Using GLLB-SC in GPAW, I went through 10 crystals with the zinc-blende structure one at a time to find one with a band gap of 1.236 eV, allowing 0.100 eV. All structures had been relaxed with PBE first, and the calculations here were done on those. For every candidate the mean atomic mass was already available, as listed below.

| candidate | mean atomic mass (u) |
|---|---|
| BP | 20.89 |
| AlP | 28.98 |
| HfC | 95.25 |
| GaP | 50.35 |
| CdSe | 95.69 |
| BAs | 42.87 |
| CuCl | 49.50 |
| BeSe | 43.99 |
| BN | 12.41 |
| AgCl | 71.66 |

Earlier results for crystals with the zinc-blende structure showed that those with a higher mean atomic mass mostly had a smaller band gap, so I used that to guide the choice. First I calculated CuCl. Its band gap was 2.482 eV. Too high, so I moved to a higher mean atomic mass and tried AgCl, whose mean atomic mass is 71.66 u. The result was 3.140 eV. The step to AgCl led away from the target, against expectation, so the mean atomic mass did not tell the whole story. The search continued. Since the value was too high, I went for CdSe, with a higher mean atomic mass of 95.69 u. It came out at 1.302 eV. The answer was CdSe, at 1.302 eV against a target of 1.236 eV, found after three runs.